Using LDA in CP2K 2026.2, we calculate the maximum atomic spin moment of 13 crystals of space group P-6m2 one after another until one reaches 2.19 μB within 0.10 μB. The calculations start from structures relaxed with PBEsol. Earlier calculations provide the density of states near the Fermi level for every candidate, as the following table shows.

```
candidate   DOS within 0.2 eV of the Fermi level (states/eV per atom)
Cr2SbTe                                                          0.59
Cr4AlSnC2                                                        0.94
Co3Ge2                                                           1.04
Fe3Ge2                                                           0.72
La2FeP2Se                                                        0.63
Cr4AlPbC2                                                        0.93
TiIn2CoN4                                                        0.30
La2CoP2Se                                                        1.01
Co3Si2                                                           0.94
ZnCr4SnC2                                                        0.88
GaIn2FeTe6                                                       0.87
Co4GeSn                                                          1.32
VTl2CS                                                           0.61
```

In earlier results for crystals of space group P-6m2, the maximum atomic spin moment is mostly smaller where the density of states near the Fermi level is higher. This guides which candidate we examine next.

The search begins with Cr2SbTe, which yields 3.31 μB.

To bring the value down, we select GaIn2FeTe6, whose density of states near the Fermi level of 0.87 states/eV per atom is higher, and obtain 0.00 μB.

The straight line through the last two results meets the target at a density of states near the Fermi level of about 0.68 states/eV per atom, so Fe3Ge2, with 0.72 states/eV per atom, comes next. It gives 2.26 μB.

This crystal meets the requirement, and no further candidates need checking.